We search 10 films that contain mercury for an ionisation energy of 5.316 eV, within 0.050 eV, using r2SCAN calculations in the unnamed code, one candidate after another.

Known from earlier calculations, the mean nearest-neighbour distance of each candidate is given in the following table.

<table>
<tr><th>candidate</th><th>crystal structure</th><th>film</th><th>mean nearest-neighbour distance (Å)</th></tr>
<tr><td>AlAgHg2S4(100)</td><td>I-42m</td><td>8.6 Å</td><td>2.32</td></tr>
<tr><td>Zn2Cd2HgS5(11-20)</td><td>R3m</td><td>4.0 Å</td><td>2.35</td></tr>
<tr><td>HgTe(110)</td><td>zinc blende</td><td>6.9 Å</td><td>2.79</td></tr>
<tr><td>BeCdHgSe3(11-20)</td><td>P3m1</td><td>6.1 Å</td><td>2.40</td></tr>
<tr><td>ZnHgS2(10-10)</td><td>P6_3mc</td><td>10.2 Å</td><td>2.34</td></tr>
<tr><td>Ag2HgSiTe4(100)</td><td>I-42m</td><td>9.4 Å</td><td>2.61</td></tr>
<tr><td>Mg2Zn2HgSe5(100)</td><td>I-4m2</td><td>6.2 Å</td><td>2.48</td></tr>
<tr><td>HgSO4(100)</td><td>Pmn2_1</td><td>16.4 Å</td><td>1.61</td></tr>
<tr><td>Zn3Hg2SeS4(11-20)</td><td>R3m</td><td>4.0 Å</td><td>2.32</td></tr>
<tr><td>Zn4HgTe2Se3(11-20)</td><td>R3m</td><td>4.2 Å</td><td>2.46</td></tr>
</table>

Among films that contain mercury, earlier results show that a larger mean nearest-neighbour distance mostly goes with a lower ionisation energy. We use this to choose the next candidate. We start with Zn2Cd2HgS5(11-20). Its ionisation energy comes out as 6.174 eV. Since the result is too high, we pick a crystal with a larger mean nearest-neighbour distance, namely HgTe(110) (2.79 Å), and get 5.078 eV. A straight line through the last two results puts the target at a mean nearest-neighbour distance of about 2.69 Å. Among the candidates left, Ag2HgSiTe4(100) comes nearest (2.61 Å), and it gives 5.399 eV. Here the search comes to an end without finding a suitable crystal. Based on the results and on the rule used to choose candidates, a mean nearest-neighbour distance between 2.61 Å and 2.79 Å would be needed, but none of the untried candidates has one. For reference, the closest result was for Ag2HgSiTe4(100), at 5.399 eV.